The aim is to find the strain along [001] under uniaxial stress at which BaZrO3 (cubic perovskite) reaches a volume per atom of 15.012 Å³, to within 0.020 Å³. We use rigid-ion Morse calculations, run in LAMMPS. We can only run the calculation at -2.4, -1.2, 0, +1.2 and +2.4 %.

To begin with, we calculate at 0 % and get 14.778 Å³. The value so far is too low. Since stretching a crystal usually gives it more volume, the next setting to try is +1.2 %, which gave 14.892 Å³.

Following a straight line through the last two runs, the target falls at about +2.5 %. So the next run is at +2.4 %, the nearest available setting, giving 15.008 Å³. That falls within the tolerance, which finishes the search after three runs.